# Tuning the volume per atom of ScRu (CsCl type) by share of Ru replaced by Al

We look for the share of Ru replaced by Al at which the volume per atom of ScRu (CsCl type) reaches 17.61 Å³, within 0.10 Å³, using r2SCAN in the unnamed code. Any run has to use one of 0, 25, 50, 75 and 100 %.

Starting at 75 %, the calculation yields 18.43 Å³.

This lies above the target. A second run at 100 % sets the direction and gives 19.13 Å³.

Linearly, the last two runs point to about 46 %. Running at 50 %, the nearest available, yields 17.65 Å³.

The target of 17.61 Å³ is thus met within the tolerance after three runs.

Below is every run from this study, in chronological order.

| share replaced (%) | volume per atom (Å³) |
|---|---|
| 75 | 18.43 |
| 100 | 19.13 |
| 50 | 17.65 |